Our question: at what biaxial strain in the (001) plane does the band gap of NbSbO5 (Cc) reach 2.395 eV, within 0.007 eV? We answer it with TPSS calculations in VASP. The structures used here were not relaxed with the same method. They had been relaxed with PBE first. Keep in mind that we cannot pick any setting we like. Runs exist for -2.4, -1.6, -0.8 and 0 % and nothing else.

Run one, at -0.8 %, gives 2.303 eV. Too low. We need a second point to see which way the value moves. At -2.4 % it is 2.396 eV. This is close enough to the target of 2.395 eV. We stop here.